The aim was to find which of 10 crystals of three elements had a density of 3.924 g/cm³, within 0.300 g/cm³. The density was calculated with AM05 in VASP for one candidate at a time. The table below gives the known mean atomic mass of each candidate.

\begin{tabular}{lrr}
\hline
candidate & structure & mean atomic mass (u) \\
\hline
TlCuO2 & P6\_3/mmc & 74.98 \\
ZnCdO2 & R3m & 52.45 \\
TaNb2N3 & R32 & 68.13 \\
V6CoNi & Pm-3 & 52.91 \\
AlAgS2 & I-42d & 49.74 \\
MgZnSe2 & Imma & 61.91 \\
Pd3PtSi8 & Pm-3m & 61.59 \\
HfWN2 & P-3m1 & 97.59 \\
Ta3MoN4 & P-6m2 & 86.85 \\
Ti2NbGe6 & C222 & 69.38 \\
\hline
\end{tabular}

Earlier work on crystals of three elements had shown a general tendency for a higher mean atomic mass to accompany a higher density, and the search followed this tendency.

For MgZnSe2, the first candidate, the calculated density was 5.304 g/cm³. The value lay above the target, so the search moved to a lower mean atomic mass. For V6CoNi, with 52.91 u, the calculation gave 7.227 g/cm³. The outcome for V6CoNi did not follow the rule of thumb, showing that the mean atomic mass was only a partial guide, and the search continued. To lower the result, a candidate with a lower mean atomic mass was selected, namely AlAgS2 (49.74 u). It gave 3.965 g/cm³. With this result the search was complete, as the crystal met the target.